Finding the pressure that gives Si3N4 (P6_3/m) a chosen minimum optical phonon frequency

The aim is to find the pressure at which Si3N4 (P6_3/m) has a minimum optical phonon frequency of 148 cm⁻¹, within 1 cm⁻¹. The runs were made with SevenNet-l3i5 in SevenNet. Runs are possible at 0, 5, 10 and 15 GPa, and not at any setting in between.

The search starts at 5 GPa, with a result of 158 cm⁻¹. The value is too high, but one run alone does not show the direction. A run at 0 GPa follows and gives 162 cm⁻¹. A straight line through the last two runs reaches the target at about 17.5 GPa. The nearest available setting is 15 GPa, which gives 149 cm⁻¹. This meets the target of 148 cm⁻¹ within the tolerance, and no further runs are needed.